Calculations with SevenNet-0 in SevenNet 0.13.0 are used to find the pressure that gives ZrTiPb2O6 (P4/mmm) a volume per atom of 13.3 Å³, with a tolerance of 0.1 Å³. Runs are available at 0, 3, 6, 9 and 12 GPa and at no intermediate or further settings.

A first run at 0 GPa results in 13.8 Å³. So far the result is too high. From physics, pressure lowers the volume per atom. Accordingly, 3 GPa was run next, and it gave 13.6 Å³. The last step went in the right direction but not far enough, so the next run is at 6 GPa. It gives 13.3 Å³. The result is within the tolerance, which ends the search. In total, three runs were needed.